# Finding the pressure that gives InNi2 (P6_3/mmc) a chosen mean nearest-neighbour distance

For InNi2 (P6_3/mmc), we look for the pressure at which the mean nearest-neighbour distance comes to 2.52 Å, within 0.01 Å. Each run is a calculation with PBE in VASP. Calculations are available only at the following settings: 0, 4, 8, 12 and 16 GPa.

At 0 GPa, the first calculation gives 2.54 Å. The value so far is too high. Since pressure usually brings the atoms closer together, the next setting should lie on the side this indicates, so we try 8 GPa. It gives 2.49 Å. A linear estimate from the last two runs puts the target at about 3.2 GPa. The nearest setting we can use is 4 GPa, and it gives 2.52 Å. This is within the tolerance of the target, so the search ends here.